Using MACE-MPA-0 in MACE 0.3.16, we calculate the shear modulus of 11 crystals of space group I-4m2 one by one until we find a shear modulus of 23.02 GPa within 2.00 GPa.

The table below lists the volume per atom for each candidate, taken from earlier calculations.

```
candidate,volume per atom (Å³)
YTaSiGeO8,11.9
AlGa2AsP2,21.7
YTi2TaO8,12.7
LuScAs2O8,12.5
BaCoPdAs2,21.8
ErNiCuSi2,15.3
LuTaSi2O8,11.1
Si3GeC2,13.3
Zr2SiSnO8,12.6
LuTaO4,14.5
BaCoPtAs2,21.5
```

Among crystals of space group I-4m2, a larger volume per atom has so far mostly gone with a lower shear modulus. This guides the choice of the next candidate.

Our first candidate, YTi2TaO8, gives 36.52 GPa. That is too high, so the next candidate has a larger volume per atom: ErNiCuSi2, with 15.3 Å³. It gives 66.98 GPa. The value for ErNiCuSi2 departs from the target, contrary to the guide. The volume per atom is evidently not the only thing that matters, so we keep searching. Since the result exceeds the target, BaCoPdAs2 follows, its volume per atom being larger at 21.8 Å³. The result is 23.53 GPa. So this is the crystal we were looking for.